## Finding the biaxial strain in the (0001) plane that gives La2MgSiO6 (R-3) a chosen band gap

We look for the biaxial strain in the (0001) plane at which La2MgSiO6 (R-3) has a band gap of 4.21 eV. A result within 0.02 eV of this counts as a match. All runs use SCAN in VASP. These calculations did not relax the structures themselves. The structures had already been relaxed with HSE06. Only the following settings are open to us for calculations: -3.6, -2.4, -1.2 and 0 %. Any answer must come from one of these.

As a starting point we choose 0 %, and the calculation gives 4.60 eV. A value that is too high at an extreme setting narrows the search a good deal: only the settings on one side are left. Following this, we move on to -1.2 %. The calculation gives 4.51 eV. The last step went the right way but not far enough, so the next run is at -3.6 %, further on. It gives 4.22 eV. That result lies within the tolerance, and we can stop here. The search took three runs.